**Tuning the band gap of MgCdSiGeO6 (R3) by biaxial strain in the (0001) plane**

Sought: the biaxial strain in the (0001) plane that gives MgCdSiGeO6 (R3) a band gap of 3.70 eV ± 0.05 eV. Method: r2SCAN. Program: VASP. Calculations are available only at -3, -1.5, 0, +1.5 and +3 %.

The first run, at +3 %, gives 3.31 eV. The value from the first run, taken at the outermost setting, was too low. This left one side of the range open, and 0 % was tried next, with the result 3.84 eV. Runs at 0 % and +3 % enclose the target. The intermediate setting +1.5 % gives 3.59 eV. No available setting reaches 3.70 eV within the tolerance. The two results that enclose it come from the neighbouring settings 0 % and +1.5 %. +1.5 % is the closer one, with 3.59 eV. Linear interpolation places the target at about +0.8 %.